Matching a wanted density within crystals that contain antimony

The question is which of 14 crystals that contain antimony has a density of 4.8 g/cm³. A tolerance of 0.1 g/cm³ is allowed. Each candidate is calculated one at a time with PBE+D3(BJ) in VASP 6.6.1. The table below lists the known mean atomic mass of each candidate.

```
candidate           mean atomic mass (u)
InSb (I-4m2)                       118.3
Ga3Sb (I4/mmm)                      82.7
Sb2Se3 (Pnma)                       96.1
YSb (rock salt)                    105.3
InSb3 (Fm-3m)                      120.0
GaSb3 (Fm-3m)                      108.8
Mg3Sb2 (P-3m1)                      63.3
Bi7Sb (R3m)                        198.1
BiSb2 (R-3m)                       150.8
Ge2Sb2Te5 (P-3m1)                  114.1
LaAgSb2 (P4/nmm)                   122.6
InSb (zinc blende)                 118.3
Sb2S3 (Pnma)                        67.9
LaCuSb2 (P4/nmm)                   111.5
```

For crystals that contain antimony, mean atomic masses and densities mostly rise together in earlier results. So a higher mean atomic mass points to a higher density. The choice follows this rule.

1. InSb (zinc blende) is calculated first. Its density is 5.6 g/cm³.
2. The value is too high. We choose Sb2Se3, whose mean atomic mass is lower, at 96.1 u. It returns 6.0 g/cm³.
3. Sb2Se3 breaks the rule of thumb. Its result moved away from the target. The mean atomic mass does not settle the matter alone. We keep searching. Since the result is too high, we moved to a lower mean atomic mass and calculated Mg3Sb2 (63.3 u), obtaining 4.2 g/cm³.
4. A linear estimate asks for a mean atomic mass of about 74.2 u. Of the remaining crystals, Sb2S3 is nearest, with 67.9 u. This gives 4.8 g/cm³.

This matches the target of 4.8 g/cm³. The crystal sought is found after four runs.